We search for the share of Sn replaced by Pb at which the Young's modulus of Si4Ge3Sn4C5 (Pm) equals 78 GPa within 1 GPa, using MACE-MPA-0 in MACE 0.3.16. Runs can only be done at 25, 50, 75 and 100 %. Nothing in between is available.

The search begins at 100 %, with a result of 63 GPa. Run 1 was at an end of the available range. The value was too low. The search continues on the one remaining side. Setting 75 % gives 72 GPa. The linear estimate from the last two runs puts the target near 58 %. We run at 50 %, the closest setting, and obtain 78 GPa. With 78 GPa at 50 %, the target is reached.